# Finding the biaxial strain in the (100) plane that gives KHf2BiO6 (Amm2) the wanted density

At which biaxial strain in the (100) plane does the density of KHf2BiO6 (Amm2) come to 8.012 g/cm³, within 0.020 g/cm³? Calculations with PET-OMat-S in UPET answer this. Keep in mind that calculations are possible at -1.5, -0.75, 0, +0.75 and +1.5 % only.

At 0 %, the first run gives 8.094 g/cm³. So far the result is too high, and it is known that stretching a crystal usually lowers its density. The search therefore continues with +0.75 % and obtains 8.006 g/cm³. The target of 8.012 g/cm³ is now met within the tolerance, and the search is complete. Exactly 8.012 g/cm³ corresponds, by interpolation between the runs, to about +0.699 %.